**Selection of a crystal with a given electron affinity from films that contain hydrogen**

Sought is a crystal among 8 films that contain hydrogen whose electron affinity is 1.5 eV (within 0.1 eV). Candidates are calculated one after the other with PBE0@PBE, using GPAW 26.7.0. The crystal structures had been relaxed with r2SCAN before these calculations.

For reference, band gap is listed below for all candidates, taken from calculations made earlier.

| candidate | crystal structure | film | band gap (eV) |
|---|---|---|---|
| InHO2(100) | Pmn2_1 | 5.0 Å | 3.806 |
| KHF2(100) | I4/mcm | 8.4 Å | 9.672 |
| K2HBrO(100) | P2_1/m | 12.6 Å | 5.670 |
| LiH(001) | rock salt | 22.1 Å | 3.892 |
| Na2PtH6(111) | Fm-3m | 12.5 Å | 5.479 |
| H4BrN(110) | P-43m | 5.6 Å | 5.710 |
| CaGaGeH(11-20) | P3m1 | 8.3 Å | 1.707 |
| Li4HN(001) | I4_1/a | 4.9 Å | 2.671 |

Previous calculations on films that contain hydrogen mostly show a smaller electron affinity for those with a larger band gap. The search was guided accordingly. A first calculation for K2HBrO(100) yields 0.6 eV. With the result below the target, InHO2(100) is calculated next, as its band gap of 3.806 eV is smaller. This yields 4.0 eV. Fitting a straight line to the last two results gives a band gap of about 5.177 eV. So Na2PtH6(111) is next, at 5.479 eV. Its result is 1.5 eV. This crystal is therefore the one that was sought, and the search ends after three runs.